### On the biaxial strain in the (0001) plane at which SiC (P6_3mc) attains a set electronic permittivity

The search concerns SiC (P6_3mc): which biaxial strain in the (0001) plane gives an electronic permittivity of 7.21, within 0.01? It is carried out with PBE in VASP. No settings other than 0, +0.8, +1.6 and +2.4 % are available for runs.

At 0 %, the first result is 7.13.

An extreme setting was used first and produced a result below the target. Only one side of the range is left to search. +1.6 % gave 7.21. This is close enough to the target. The search was completed in two runs.